# Worked problem: a target minimum direct gap among crystals that contain zinc

Problem: which of 11 crystals that contain zinc has a minimum direct gap of 1.8 eV, within 0.1 eV? The minimum direct gap is calculated with GLLB-SC in GPAW 26.7.0, one candidate at a time. All structures come from an earlier relaxation with PBEsol, a different method. For all candidates, the mean atomic mass is given below:

| candidate | mean atomic mass (u) |
|---|---|
| Zn3PbTe2Se2 (Cm) | 102.1 |
| ZnSe (wurtzite) | 72.2 |
| ZnSnSeS (R3m) | 73.8 |
| ZnS (wurtzite) | 48.7 |
| ZnSe (zinc blende) | 72.2 |
| ZnSe (P6_3mc) | 72.2 |
| ZnTe (P6_422) | 96.5 |
| Zn2SO (Cm) | 44.7 |
| MgZnO2 (R3m) | 30.4 |
| ZnCdTeSe (Pmm2) | 96.1 |
| ZnF2 (P3_121) | 34.5 |

Guide for the choice: in earlier results for crystals that contain zinc, the minimum direct gap is mostly smaller where the mean atomic mass is higher.

Starting with ZnTe, the result is 0.9 eV. Too low. Next is ZnSnSeS, chosen for its lower mean atomic mass of 73.8 u, and it gives 1.8 eV. This is the crystal that was looked for, so the search ends here.